Using optB88-vdW in SIESTA 5.4.2, I searched for the thickness of a film with (110) faces at which the calculated mean nearest-neighbour distance of LiCl (rock salt) equals 2.358 Å to within 0.007 Å. Calculations can be carried out only at the following settings: 3.6, 7.2, 10.7 and 14.3 Å.

I started the search at 10.7 Å, which gave 2.468 Å.
The result is too high, but one point cannot show the direction of change, so I added a run at 3.6 Å. This gave 2.354 Å.
This lies within the tolerance around the target of 2.358 Å, so I ended the search after two runs.